A minimum direct gap of 1.11 eV, to within 0.06 eV, is wanted from among 17 films that contain aluminium. The minimum direct gap is worked out in VASP with PBEsol, one crystal at a time.

Each candidate has a known mean nearest-neighbour distance from earlier calculations. They are as follows.

| candidate | crystal structure | film | mean nearest-neighbour distance (Å) |
|---|---|---|---|
| Sc3AlInN5(110) | I4mm | 4.5 Å | 2.0842 |
| AlBSb2(11-20) | R3m | 4.0 Å | 2.3077 |
| AlGaInN3(11-20) | P3m1 | 8.1 Å | 1.9107 |
| AlIn2As3(100) | Imm2 | 6.3 Å | 2.5186 |
| SrCaAl4Si4(11-20) | – | 8 Å, Ca at the surface | 2.5909 |
| Al3In2As2P3(11-20) | R3m | 8.1 Å | 2.3984 |
| Al5AsP4(100) | I-4 | 13.1 Å | 2.3520 |
| Sc2Al4Ga3N9(010) | – | 14 Å, Sc at the surface | 1.9159 |
| ScAl2GaO6(10-10) | P-3m1 | 5.4 Å | 1.8538 |
| Al3Ga2Sb5(11-20) | R3m | 8.7 Å | 2.6523 |
| Al3GaSb3P(010) | Cm | 10.6 Å | 2.5023 |
| Al5As3P2(11-20) | R3m | 4.0 Å | 2.3507 |
| GaAlAs2(100) | Pmn2_1 | 6.0 Å | 2.4464 |
| AlGa2N3(010) | Imm2 | 9.5 Å | 1.8817 |
| Al2GaAsP2(11-20) | P3m1 | 7.8 Å | 2.3542 |
| YAlO3(11-20) | R-3c | 10.5 Å | 1.9330 |
| Al2Ga3P5(11-20) | R3m | 3.9 Å | 2.2870 |

In earlier results for films that contain aluminium, the minimum direct gap was mostly smaller where the mean nearest-neighbour distance was larger. This rule, limited to films that contain aluminium, informs the selection. The search starts with Al2Ga3P5(11-20), whose minimum direct gap comes out at 2.08 eV. Too high. The next candidate should have a larger mean nearest-neighbour distance, so SrCaAl4Si4(11-20) (2.5909 Å) is tried. It gives 0.94 eV. Linear estimate from the last two results: a mean nearest-neighbour distance of about 2.5456 Å. The closest remaining candidate is AlIn2As3(100), at 2.5186 Å. It gives 0.84 eV. The result for AlIn2As3(100) moved away from the target, against the rule of thumb. So mean nearest-neighbour distance is not all that counts. The search continues. Since the value is too low, GaAlAs2(100) is chosen for its smaller mean nearest-neighbour distance of 2.4464 Å. Its result is 0.25 eV. This breaks the rule of thumb, as GaAlAs2(100) lies further from the target. Mean nearest-neighbour distance is not everything, so the search carries on. Since the value is too low, AlBSb2(11-20) is chosen for its smaller mean nearest-neighbour distance of 2.3077 Å. Its result is 1.08 eV. Having found the crystal that meets the target, the search stops after five runs.